### Dependence of the maximum zone-centre phonon frequency without LO shift of Ba2ZrPbO6 (I4/m) on the biaxial strain in the (001) plane and choice of a working point

The question here is which biaxial strain in the (001) plane gives Ba2ZrPbO6 (I4/m) a maximum zone-centre phonon frequency without LO shift of 714 cm⁻¹, to within 1 cm⁻¹. Calculations with PBEsol, run in VASP 6.6.1, are used to answer it. Calculations are available only at the following settings: -0.8, 0, +0.8 and +1.6 %.

The first run, at 0 %, gives 720 cm⁻¹. The value is too high so far. To learn how it responds, the next run is at -0.8 %, giving 728 cm⁻¹. The last two runs, joined by a straight line, point to roughly +0.60 %. The closest setting that can be used is +0.8 %, and it yields 714 cm⁻¹. That is within the tolerance, and no further run is needed.